Goal: find the biaxial strain in the (010) plane at which Ge3C (C2/m) has a strain normal to the plane of 0.49 %, within 0.08 %. We use r2SCAN calculations in the unnamed plane-wave code. Values are available at -2, -1, +1 and +2 %. Other settings have no entries.

Run 1 is at +2 %. The result is −0.69 %. The value so far is too low. Since a crystal that is stretched in a plane usually gets thinner across it, the next run uses −1 %. It gives 0.43 %. That is within the tolerance. In total the search took two runs.